Using the unnamed code with r2SCAN, runs at several settings were made to find the share of Mg replaced by Zn at which the density of MgTe (NiAs type) is 4.859 g/cm³, within 0.100 g/cm³. Only the settings 0, 16.7, 50, 83.3 and 100 % were available for the runs.

At 50 %, the first calculation gives 5.705 g/cm³.

The result is above the target, but with only one run it is not clear in which direction to change the setting, so I ran a second calculation at 0 %, giving 4.792 g/cm³. This is close enough to the target of 4.859 g/cm³, so the search ended after two runs.